This search goes through 9 crystals that contain scandium to find a band gap of 2.66 eV, within 0.20 eV. We calculate the band gap with PW91 in GPAW for one crystal at a time. The crystal structures come from an earlier relaxation with PBEsol.

The following table shows the mean atomic mass, known in advance for every candidate.

| candidate | structure | mean atomic mass (u) |
|---|---|---|
| ScAlN2 | P4/mmm | 25.0 |
| YSc2Al3N6 | Cm | 28.7 |
| YScTa2Ga4As4 | C222 | 89.5 |
| ScTaSn2 | Pmn2_1 | 115.8 |
| ScTaPb2 | Amm2 | 160.1 |
| Y3ScO6 | R3 | 40.8 |
| Sc2GeTe2S2 | I-4m2 | 68.8 |
| Sc3GaO6 | R-3 | 30.1 |
| ScTaPb2O6 | Pmm2 | 73.6 |

Earlier results for crystals that contain scandium show that those with a higher mean atomic mass mostly have a smaller band gap, and this guides the choice of the next candidate. Starting with Sc3GaO6, we find a band gap of 4.31 eV. The result lies above the target. We therefore turn to ScTaPb2O6, whose mean atomic mass of 73.6 u is higher, and obtain 2.62 eV. This value meets the target of 2.66 eV, so the search has found its crystal.